Identifying one of the films with (110) faces with a specified ionisation energy

This entry records a search among 14 films with (110) faces for one with an ionisation energy of 6.535 eV, to within 0.100 eV. Candidates are calculated one after another using HSE06@PBE in GPAW 26.7.0. Structural relaxation was carried out separately, with PBE, before the present calculations.

From previous calculations, the following values of the band gap are known for the candidates.

```
candidate      crystal structure                     film  band gap (eV)
NaS2(110)                  I-42d                   10.3 Å          2.919
Lu2Si2O7(110)               C2/m                   15.9 Å          5.897
CsKTe3(110)               Cmc2_1                   20.8 Å          1.075
NaAlAsI(110)                Fmmm                    5.9 Å          1.392
SiSe2(110)                 I-42d                   10.6 Å          2.921
KCl(110)               CsCl type                    8.1 Å          5.359
GaAs(110)                      –  10 Å, As at the surface          1.425
Ba2AgSb(110)             Heusler                   11.8 Å          0.611
SiC(110)             zinc blende         20.1 Å, H-capped          2.471
BAs(110)             zinc blende                   15.3 Å          1.077
ZnTe(110)            zinc blende                   13.1 Å          2.303
GeSiC2(110)                I-42d          6.4 Å, H-capped          3.510
LiI(110)               rock salt                    8.5 Å          4.671
GeO2(110)                 rutile                   15.9 Å          2.859
```

The choice is guided by a trend seen in earlier results for films with (110) faces: where the band gap is larger, the ionisation energy is mostly higher as well.

The first calculation, for Ba2AgSb(110), yielded 3.079 eV. As the value is too low, the search moved to a larger band gap, choosing LiI(110) (4.671 eV). The calculation gave 6.632 eV. This identifies the crystal in question, and no further candidates were examined.